Out of 14 crystals of space group P3m1, the goal is one with a mean nearest-neighbour distance of 2.70 Å, within 0.02 Å. Candidates are calculated one after another with PBEsol in VASP. The mean atomic mass is already known for every candidate, as listed below.

```
candidate,mean atomic mass (u)
TaWMo3N5,72.3
Sn5PbC6,72.7
ZrTaNb2N4,64.3
Y3Sc2InAs6,76.7
Cu5Au4Sn3,121.8
Al2In2Sb2PN,71.5
MgCo2O3,31.7
BaSnS3,70.4
Rb2Au6P2IBr,135.1
Cu2PtRh,106.3
Cd4Te2SeS,102.0
Ti4WCN4,44.3
HfNb5Ge3C3,74.7
Al3BiSbAs,81.1
```

What helps in picking candidates is that, for crystals of space group P3m1, earlier results mostly pair a higher mean atomic mass with a larger mean nearest-neighbour distance.

First up is Al3BiSbAs, with a mean nearest-neighbour distance of 2.58 Å. The result is below the target, so I moved to a crystal with a higher mean atomic mass, namely Cu2PtRh (106.3 u). That gives 2.59 Å. We are below the target, so I chose Cu5Au4Sn3, which has a higher mean atomic mass (121.8 u). The calculation gives 2.69 Å. So this crystal is the one, found after three runs.